### Search for the biaxial strain in the (010) plane that gives WMo3S8 (Pmm2) the wanted band gap

At which biaxial strain in the (010) plane does the band gap of WMo3S8 (Pmm2) reach 0.809 eV, within 0.030 eV? This was determined with rSCAN calculations in GPAW. The geometries used here come from an earlier relaxation with r2SCAN+rVV10. Runs are restricted to 0, +1, +2 and +3 %.

A value of 0.991 eV is obtained in the first run, at 0 %. Here the opening run sat at a limit of the range and came out too high. The search therefore turns to the remaining side, where +2 % gives 0.602 eV. Next, +1 % is chosen as the available setting nearest to +0.9 %, where a straight line through the last two results meets the target. It gives 0.794 eV. The result meets the target of 0.809 eV within the tolerance, which ends the search.